This example searches among 11 crystals of three elements. The goal is a volume per atom of 32.270 Å³, within 0.800 Å³. Each run calculates one candidate with PET-OMat-S in UPET. The table lists the known mean atomic mass of each candidate.

```
candidate	structure	mean atomic mass (u)
Hg2TeS	Cm	140.2
Cs2TaCl6	Fm-3m	73.3
Co3Ni3Cu2	Pmm2	60.0
Zn3CdO4	Cm	46.6
Ga8AuSb	C222	87.7
DyCoSi	Pnma	83.2
Ta3NbC4	Pm-3m	85.5
In5As4P	R3m	90.5
BaEuSi4	P-3m1	66.9
BaLi4N2	I4_1/amd	27.6
Ga3In5Te8	C2	112.8
```

For crystals of three elements, earlier results link the two properties: a higher mean atomic mass mostly comes with a larger volume per atom. This tells us which candidate to try.

Start with BaEuSi4. Its volume per atom is 23.112 Å³. The value falls short of the target. Next is In5As4P, with a higher mean atomic mass, namely 90.5 u. The calculation gives 29.011 Å³. Draw a straight line through the last two points. It meets the target near a mean atomic mass of 103.5 u. The closest remaining candidate is Ga3In5Te8 (112.8 u). The result is 32.349 Å³. So this is the crystal we wanted. The search took three runs.